We want the pressure at which ZnCd5SeS5 (P3m1) has a lattice parameter c of 19.9417 Å, give or take 0.0080 Å. I used Stillinger-Weber in LAMMPS to find it. At the moment the only settings I can compute are 0, 0.5, 1 and 1.5 GPa.

The first run, at 1 GPa, gives 19.9872 Å.

Right now the value is too high. Since pressure usually shortens the lattice parameters, I moved to 1.5 GPa. The value there is 19.9376 Å.

That result meets the target within the tolerance. No further runs are needed.